**Tuning the volume per atom of Li2TaNbO6 (Amm2): a search over biaxial strain in the (100) plane**

Runs with PBE in VASP are used to determine the biaxial strain in the (100) plane at which Li2TaNbO6 (Amm2) has a volume per atom of 14.720 Å³, within 0.050 Å³. Calculations are available only at 0, +1.5, +3 and +4.5 %.

The initial calculation, at +3 %, returns 15.034 Å³. At this stage the result is too high. It is known that stretching a crystal usually gives it more volume, so the search moved to 0 %, which gave 14.368 Å³. A straight line through the last two runs reaches the target at about +1.6 %. The nearest available setting is +1.5 %, which gives 14.697 Å³. As this is within the tolerance around the target, the search ends.